Our search covers 13 crystals that contain tellurium. The target is a minimum direct gap of 1.6 eV with a tolerance of 0.1 eV. Each step is one calculation with HSE06 in the unnamed code.

The table below gives the mean atomic mass of each candidate, which is known in advance.

```
candidate            mean atomic mass (u)
BeCd4Te4Se (R3m)                    104.8
HgTe (P3_221)                       164.1
Zn2AlAgTe4 (I-42m)                   97.0
Zn2BeTeSe2 (P3m1)                    70.9
MgZn2Hg2Te5 (I-4m2)                 119.4
LaBiTeO2 (I4mm)                     101.5
Zn2Cd3Te3S2 (R3m)                    91.5
Al2CdTe4 (P-42m)                     96.7
La4TeSO4 (Cmmm)                      77.9
Zn4CdTeSe4 (Imm2)                    81.7
TeO3 (R-3c)                          43.9
Ga2Ag2TeSe3 (C2)                     90.0
AlGaIn2Te4 (I-42m)                  104.6
```

A trend from earlier results guides the choice. Among crystals that contain tellurium, those whose mean atomic mass is higher mostly have a minimum direct gap that is smaller. We begin with Zn2Cd3Te3S2. Its minimum direct gap comes out as 0.8 eV. The result falls short of the target. So we look for a lower mean atomic mass and take Zn2BeTeSe2, with 70.9 u. Its result is 2.3 eV. From the last two points, a straight line gives a mean atomic mass of about 80.5 u for the target. We pick Zn4CdTeSe4, whose mean atomic mass of 81.7 u is nearest, and obtain 1.6 eV. We are now within the tolerance, so this is the crystal the search was meant to find.